### Lattice parameter a of Zr2Hf3N5 (R-3m) as a function of pressure

Calculations with VASP 6.6.1 at the r2SCAN level are used to find the pressure at which Zr2Hf3N5 (R-3m) has a lattice parameter a of 3.180 Å ± 0.002 Å. No runs are provided outside the set 0, 4, 8 and 12 GPa.

Starting value: 3.208 Å at 0 GPa. The current value is too high. Since pressure usually shortens the lattice parameters, the next setting is 4 GPa, which gives 3.193 Å. Fitting a straight line to the last two results puts the target near 7.5 GPa. The run at 8 GPa, the closest available setting, gives 3.180 Å. This is within the tolerance, and the search ends.

The runs described above are listed below in the order in which they were made.

```json
[
  {"pressure (GPa)": 0, "a (Å)": 3.208},
  {"pressure (GPa)": 4, "a (Å)": 3.193},
  {"pressure (GPa)": 8, "a (Å)": 3.180}
]
```